**C (diamond): finding the thickness of a hydrogen-capped film with (110) faces for a given band gap**

Which thickness of a hydrogen-capped film with (110) faces gives C (diamond) a band gap of 2.58 eV, within 0.03 eV? Runs with r2SCAN in VASP settle this. We may carry out runs at 3.8, 5, 6.3 and 7.5 Å and at no intermediate or additional settings.

Starting at 5 Å, the calculation gives 2.79 eV. Since the result exceeds the target and one run gives no direction, we next try 6.3 Å and obtain 2.69 eV. Not far enough yet. Going on to 7.5 Å gives 2.58 eV. That lies within the tolerance, and the search is complete after three runs.

The runs described above are collected in the following table, in the order they were performed.

| thickness (Å) | band gap (eV) |
|---|---|
| 5 | 2.79 |
| 6.3 | 2.69 |
| 7.5 | 2.58 |